Out of 9 films with (0001) faces, we want the one with a surface energy of 0.462 J/m² within 0.070 J/m². The surface energy comes from PBE+D3(BJ) calculations in CP2K 2026.2, done candidate by candidate. The table below lists the mean nearest-neighbour distance of each candidate, taken from earlier calculations.

```
candidate     crystal structure    film  mean nearest-neighbour distance (Å)
Ge3N4(0001)              P6_3/m   7.8 Å                                 1.81
SiO2(0001)               P3_221   5.5 Å                                 1.58
BaSn3(0001)            P6_3/mmc  10.8 Å                                 3.19
AlGaO3(0001)                R-3   8.8 Å                                 1.87
In2O3(0001)                R-3c   4.9 Å                                 2.06
Si3N4(0001)              P6_3/m   7.3 Å                                 1.68
SnO2(0001)               P3_121  10.4 Å                                 1.96
GeO2(0001)               P3_121   7.7 Å                                 1.77
Te(0001)                 P3_121   9.9 Å                                 2.85
```

For films with (0001) faces, earlier results show a surface energy that is mostly lower where the mean nearest-neighbour distance is larger. We let this guide which candidate to try.

For GeO2(0001), the first candidate, the surface energy is 1.052 J/m². The result is above the target. We move to a larger mean nearest-neighbour distance and pick In2O3(0001) (2.06 Å), which gives 1.363 J/m². The value for In2O3(0001) moved the wrong way, which shows that the mean nearest-neighbour distance is not the whole story. We keep going. To bring the value down we choose a larger mean nearest-neighbour distance: Te(0001) has 2.85 Å and gives 0.629 J/m². A straight line through the last two results puts the target at a mean nearest-neighbour distance of about 3.03 Å. Of the candidates left, BaSn3(0001) comes nearest (3.19 Å), and it gives 0.493 J/m². That meets the target of 0.462 J/m² within the tolerance, and the search stops here.